Strain along the line at right angles to a shortest lattice vector under uniaxial stress as a control of the effective hole mass in WMoS4 (single layer)

The aim is the strain along the line at right angles to a shortest lattice vector under uniaxial stress that brings the effective hole mass of WMoS4 (single layer) to 1.144 mₑ within 0.010 mₑ. The calculations use GFN1-xTB in tblite 0.8.0. Calculations are available only at 0, +1.5, +3 and +4.5 %.

Starting at 0 %, we obtain 1.171 mₑ. At the extreme setting the first result was too high, which leaves settings on one side only. The next run, at +3 %, gave 1.051 mₑ.

The target falls between the values at 0 % and +3 %. A run at the intermediate setting +1.5 % gives 1.104 mₑ. The search ends unsuccessfully: 0 % and +1.5 % are neighbours whose results enclose 1.144 mₑ, yet both miss the tolerance. Interpolating linearly gives about +0.6 %. Of the two, 0 % is closer, at 1.171 mₑ.

The runs described above are listed below in the order in which they were made.

| strain (%) | hole mass (mₑ) |
|---|---|
| 0 | 1.171 |
| 3 | 1.051 |
| 1.5 | 1.104 |